I looked for the biaxial strain in the (001) plane that brings the volume per atom of FeCoB (Ima2) to 8.692 Å³, within 0.020 Å³, using MACE-MPA-0 in MACE. The calculations can only be done at -1.6, -0.8, 0, +0.8 and +1.6 %. Any answer has to come from that set.

I started at 0 % and got 8.792 Å³.

The value so far is too high. Since stretching a crystal usually gives it more volume, the next setting to try is -0.8 %, which gave 8.696 Å³. So the answer is -0.8 %, where the value comes out at 8.696 Å³ (8.692 Å³ wanted), after two runs.